Goal: an effective electron mass of 0.471 mₑ ± 0.020 mₑ among 10 crystals that contain nitrogen. Candidates are calculated one by one (PW91, VASP). Known band gaps of the candidates, from earlier calculations:

\begin{tabular}{lrr}
\hline
candidate & structure & band gap (eV) \\
\hline
InAlN2 & R-3m & 1.713 \\
AlGa2P2N & Imm2 & 0.377 \\
Zn2SiSnN4 & Pc & 1.184 \\
Sc2Al2InN5 & C2/m & 1.464 \\
AlIn2N3 & Cmc2\_1 & 0.892 \\
Li2CN2 & I4/mmm & 3.780 \\
ScAlN2 & P-4m2 & 2.168 \\
GaN & zinc blende & 1.560 \\
AlBN2 & P-4m2 & 3.090 \\
YScAl2N4 & C2 & 1.073 \\
\hline
\end{tabular}

The choice is guided by earlier results for crystals that contain nitrogen: a larger band gap mostly means a larger effective electron mass.

The first candidate is ScAlN2, with an effective electron mass of 0.636 mₑ. To come down, the search turns to a smaller band gap: Sc2Al2InN5 (band gap 1.464 eV) yields 0.485 mₑ. This crystal is therefore the answer, found after two runs.